The question here is which of 10 crystals of space group P4/mmm that contain gallium has a density of 7.08 g/cm³, within 0.20 g/cm³, where the density is calculated with MACE-MPA-0 in MACE 0.3.16 one candidate at a time. Each candidate's mean atomic mass is known in advance, as shown in the following table.

```
candidate   mean atomic mass (u)
Ba2NbGaO6                     53
La2AlGaSe6                    85
ZrZn2Ga                       73
GaInP2                        62
ScGaP2                        44
Mn3GaCo4                      59
Ti2GaCuO6                     32
GaCo4Ru3                      76
ScAl2GaP4                     37
ZnGa2GeO6                     37
```

Among crystals of space group P4/mmm that contain gallium, a higher mean atomic mass has mostly gone together with a higher density in earlier results. We use this to choose the next candidate.

The search begins with ZnGa2GeO6, at 5.57 g/cm³.

Because the result is too low, we choose Ba2NbGaO6 next, whose mean atomic mass of 53 u is higher. Its value is 6.38 g/cm³.

A straight line through the last two results puts the target at a mean atomic mass of about 67 u. Of the remaining candidates, GaInP2 comes nearest with 62 u, and it gives 5.35 g/cm³.

The value for GaInP2 moved against the expected direction, so the mean atomic mass is not all that counts here. We proceed with the remaining candidates. Because the result is too low, we choose GaCo4Ru3 next, whose mean atomic mass of 76 u is higher. Its value is 10.15 g/cm³.

Drawing a straight line through the two latest results suggests a mean atomic mass of roughly 67 u. The closest remaining crystal is ZrZn2Ga, at 73 u, which yields 7.19 g/cm³.

This crystal therefore fulfils the search, which ends after five runs.